## Screening crystals that contain silicon for a desired density

The question considered here is which of 15 crystals that contain silicon reaches a density of 8.89 g/cm³ to within 0.30 g/cm³. Calculations in SIESTA 5.4.2 with AM05 address it, candidate by candidate. For all candidates, the mean atomic mass is known in advance and is given below.

| candidate | mean atomic mass (u) |
|---|---|
| SiO2 (rutile) | 20 |
| Si5GeSn2 (P1) | 56 |
| SiO2 (P3_221) | 20 |
| ZrHfTiSiO8 (I-4) | 39 |
| Ta3NiSi4 (Pm) | 89 |
| NiPtSi (half-Heusler) | 94 |
| SiO2 (P1) | 20 |
| TiPtSi (half-Heusler) | 90 |
| Si3Sn2C (Imm2) | 56 |
| RuSi2 (fluorite) | 52 |
| CoNi3Si2Ge2 (Pm) | 55 |
| SiGeO4 (F-43m) | 27 |
| ZrSi3O8 (Fmm2) | 25 |
| MoSiC2 (P3m1) | 37 |
| Hf2TiMoSi8 (P2) | 60 |

Among crystals that contain silicon, a higher mean atomic mass has generally been found to accompany a higher density in earlier results. The selection of candidates is guided accordingly.

The first candidate is Hf2TiMoSi8, with a density of 6.92 g/cm³. Since the result falls short of the target, the next candidate is chosen with a higher mean atomic mass. This is TiPtSi, with a mean atomic mass of 90 u, and its calculation yields 9.03 g/cm³. The deviation from the target lies within the tolerance. This crystal is accordingly the one sought, found after two runs.